Screening crystals of space group I-4m2 for a target Young's modulus

Calculations with PET-OMAD-S in UPET were run on one candidate at a time to find which of 14 crystals of space group I-4m2 had a Young's modulus of 98.8 GPa, within 10.0 GPa.

Values of volume per atom for each candidate, taken from earlier calculations, were as follows.

```
candidate	volume per atom (Å³)
Al2InP3	21.975
TiWMo2Si8	13.412
Mg2Zn2CdS5	21.570
HfMoN	13.163
Cd4HgSeS4	25.494
AlGa2N3	11.080
WMoC	12.249
Ga3AsP2	20.936
BaMgAl3	24.457
AlIn2Sb3	32.621
Al2InSbAs2	26.634
Al2InN3	11.995
In2CuAsS2	23.105
Ge3Sn5C2	22.764
```

The choice was guided by earlier results for crystals of space group I-4m2: in most of them, a larger volume per atom came with a lower Young's modulus. The first candidate was Ge3Sn5C2, with a Young's modulus of 78.6 GPa. Being too low, the value called for a crystal with a smaller volume per atom. Mg2Zn2CdS5, at 21.570 Å³, was chosen and gave 59.3 GPa. Mg2Zn2CdS5 went against the expected trend, moving the result away from the target. Since volume per atom did not account for this alone, the search continued. Being too low, the value called for a crystal with a smaller volume per atom. Ga3AsP2, at 20.936 Å³, was chosen and gave 107.1 GPa. This crystal was within the tolerance of the target, and the search ended after three runs.